The question considered is which of 12 crystals that contain indium reaches an effective hole mass of 0.139 mₑ, with a tolerance of 0.020 mₑ. The effective hole mass is computed candidate by candidate, with PBE+D3(BJ) in CP2K 2026.2. The band gap of each candidate is known from earlier calculations and is listed below.

```
candidate             band gap (eV)
Ga3InS4 (P3m1)                 1.21
AlGa2InS6 (R3)                 0.93
GaInCdO4 (R3m)                 0.59
InP (R-3m)                     0.55
AlGa3In4Se6S2 (P3m1)           0.52
Ga3InP4 (R3m)                  0.97
Ga2InB2N5 (I-4m2)              1.56
In6Se5S (Cm)                   0.36
Al2Ga3InN6 (Cm)                1.83
AlGa2In2P5 (R3m)               0.85
GaIn5Se6 (Cm)                  0.32
Ga5InTe6 (Cm)                  0.68
```

For crystals that contain indium, earlier results indicate that band gap and effective hole mass mostly rise together. Candidates with a larger band gap are therefore expected to have a larger effective hole mass.

Calculated first, GaInCdO4 has an effective hole mass of 0.845 mₑ. The value is above the target. Next comes a crystal with a smaller band gap: GaIn5Se6, at 0.32 eV. Its result is 0.113 mₑ. The straight line through the two most recent results reaches the target at a band gap of about 0.33 eV. In6Se5S, whose band gap of 0.36 eV is nearest, yields 0.123 mₑ. As the result falls within the tolerance, this crystal is the one the search was for.